This entry records a search for the biaxial strain in the (0001) plane at which Zr2Hf2WC5 (R-3m) has a strain normal to the plane of −0.6 %, to within 0.1 %. All runs use PET-OMAD-S in UPET. Only the settings -1, -0.5, +0.5 and +1 % were available for the calculations.

The initial run at −1 % returned 0.7 %. Given that a crystal that is stretched in a plane usually gets thinner across it, a value that is too high indicates on which side the next setting should lie. Accordingly, +0.5 % was chosen and gave −0.4 %. According to a linear estimate based on the last two runs, the target lies at about +0.77 %. The nearest possible setting is +1 %, and it gave −0.7 %. This result falls within the accepted tolerance around the target of −0.6 %. No further setting was tested.